From a set of 12 boron-doped crystals, a crystal with a maximum gap near the Fermi level of 2.39 eV, allowing a deviation of 0.10 eV, is to be found. Each candidate is calculated individually in the unnamed plane-wave code at the r2SCAN level.

Earlier calculations provide the distance to the site's neighbours for each candidate. These values are collected below.

| candidate | crystal structure | defect | mean distance to neighbours (Å) |
|---|---|---|---|
| Cu2ZnSnS4 | I-4 | B-doped, cell of 32 atoms | 1.9843 |
| GaN | zinc blende | B-doped, cell of 32 atoms | 1.6543 |
| Si5SnC6 | P3m1 | B-doped, cell of 48 atoms | 1.9602 |
| SrSiO3 | C2/c | B-doped, cell of 30 atoms | 1.4661 |
| Zn3Ga2Se6 | R3 | B-doped, cell of 33 atoms | 2.1282 |
| MgCu2SiS4 | Pmn2_1 | B-doped, cell of 32 atoms | 1.9507 |
| ZnGeAs2 | I-42d | B-doped, cell of 32 atoms | 2.1395 |
| ZnTe | zinc blende | B-doped, cell of 32 atoms | 2.4147 |
| GaSb | zinc blende | B-doped, cell of 32 atoms | 2.3563 |
| SnC | P6_3mc | B-doped, cell of 36 atoms | 2.2129 |
| SiN2 | Pa-3 | B-doped, cell of 48 atoms | 1.8570 |
| GeN2 | Pa-3 | B-doped, cell of 24 atoms | 1.4103 |

Earlier results for boron-doped crystals show that those with a larger distance to the site's neighbours mostly have a smaller maximum gap near the Fermi level. This is used to guide the choice of candidates. The first candidate is B-doped Si5SnC6, for which a maximum gap near the Fermi level of 1.26 eV is obtained. A smaller distance to the site's neighbours is sought in the next candidate because the last result lies below the target. This leads to B-doped GaN, with 1.6543 Å, which gives 2.34 eV. With this result inside the tolerance, the crystal is identified as the one sought, after two runs.